The minimum optical phonon frequency of TiAl (P4/mmm) is to be brought to 293.1 cm⁻¹, within 1.0 cm⁻¹, by choosing the pressure. PBEsol calculations in Quantum ESPRESSO 7.5 are used. Calculations are available only at 0, 2, 4, 6 and 8 GPa.

The first run, at 0 GPa, gives 271.3 cm⁻¹. A result that is too low at an extreme setting leaves settings on one side only. The search therefore continued with 4 GPa. This run gave 283.3 cm⁻¹. A straight line through the last two runs reaches the target at about 7.3 GPa. The nearest available setting is 8 GPa. It gives 293.6 cm⁻¹. The result lies within the tolerance. No further runs were needed.